PET-OMat-S calculations in UPET, one candidate at a time, seek a longitudinal speed of sound of 7.02 km/s (within 0.10 km/s) among 11 crystals of space group Pmm2. The table gives the mean atomic mass, already known, for every candidate.

```
candidate	mean atomic mass (u)
CrRu6Mo	94
In4SbAsP2	90
Ni2SiGe	55
Ti3Al3Ru2	53
Ru5Mo3	99
Ga4SbAs2N	71
ZrNb2MoO8	42
Al4As3N	43
CaCdPCl	55
AlIn5As6	88
Al6Sb5P	67
```

In earlier results for crystals of space group Pmm2, the longitudinal speed of sound is mostly lower where the mean atomic mass is higher. Candidates are chosen accordingly.

Starting with In4SbAsP2 gives 4.05 km/s. Since the value is too low, the search moves to a lower mean atomic mass: Al4As3N (43 u), giving 6.13 km/s. The result is too low, so ZrNb2MoO8 follows, with a lower mean atomic mass of 42 u. It yields 7.18 km/s. Mean atomic mass of the wanted crystal, as inferred from the results and the search rule: between 42 u and 43 u. No untried candidate lies in this range, so the search stops here. The closest value, 7.18 km/s, belongs to ZrNb2MoO8.